We want the density of CoAs (Pnma) to be 8.02 g/cm³, within 0.02 g/cm³, and vary the biaxial strain in the (001) plane to get there. The calculations use PBE in VASP 6.6.1. The calculations are limited to -3, -1.5, 0, +1.5 and +3 %, and no other settings are possible.

At -1.5 % the result is 8.36 g/cm³.
The value so far is too high. Since stretching a crystal usually lowers its density, the next setting should lie on the side that corrects this, so the next run uses 0 %. It gives 8.25 g/cm³.
A linear estimate through the two latest runs points to about +3.1 %. Taking the nearest setting, +3 %, we obtain 8.02 g/cm³.
The result falls within the tolerance. No further runs are needed.

The following table sets out each of these runs in the order in which it was made.

```
strain (%)  density (g/cm³)
-1.5                   8.36
0                      8.25
3                      8.02
```